I wanted to find the shear strain between [001] and [110] at which InP (zinc blende) has a minimum direct gap of 1.73 eV (tolerance 0.02 eV), so I ran GPAW with TASK at several settings. The atomic positions and cells were taken from a prior HSE06 relaxation. Runs are possible only at 0, +2.25, +4.5 and +6.75 %.

My first run, at 0 %, gave 1.77 eV. The value from my first run was too high, and that run had used the last setting available in that direction. That left one side only, so I tried +2.25 % and got 1.68 eV. I ended without a setting that works. 0 % and +2.25 % are adjacent settings whose results bracket 1.73 eV, yet both miss the tolerance. 0 % comes closest at 1.77 eV, and interpolating linearly puts the target near +1.0 %.